One candidate at a time, the volume per atom of 11 crystals of space group Cm is calculated with PET-MAD-S 1.6+D3(BJ) in UPET until one lies within 0.8 Å³ of 30.7 Å³. Each candidate's mean atomic mass, known beforehand, appears in the table below.

```
candidate,mean atomic mass (u)
ScGaIn2N4,50.0
Al7As2P3N2,32.8
ZrHf3Se7S,101.0
Sc4AlGa2InN8,35.8
Al2Ga2InSb5,91.7
Cd4SeS3,78.1
GaInSb2,107.0
NaLi2Sc3N3Cl3,26.7
Sb2Te2Se,115.5
Al2BAsN4,24.5
Ga5InS6,54.6
```

For crystals of space group Cm, earlier results point to a link: a higher mean atomic mass usually comes with a larger volume per atom. The search uses this as a guide. For ScGaIn2N4, the first candidate, the volume per atom comes out as 14.1 Å³. With the result too low, Sb2Te2Se is chosen for its higher mean atomic mass of 115.5 u. It yields 31.1 Å³. Thus the crystal being looked for is found after two runs.